**Biaxial strain in the (11-20) plane as a control on the band gap of MgPbSeS (R3m)**

We sought the biaxial strain in the (11-20) plane at which the band gap of MgPbSeS (R3m) reached 0.665 eV to within 0.007 eV, using PBEsol calculations in GPAW. All structures had first been relaxed with PBE. Runs were possible only at -2.4, -1.6, -0.8 and 0 %.

We started at 0 %, which gave 0.712 eV.

With the first run at one end of the range and its value too high, the remaining settings all lay on one side. We ran -0.8 % next and obtained 0.670 eV.

This met the target of 0.665 eV within the tolerance after two runs in total.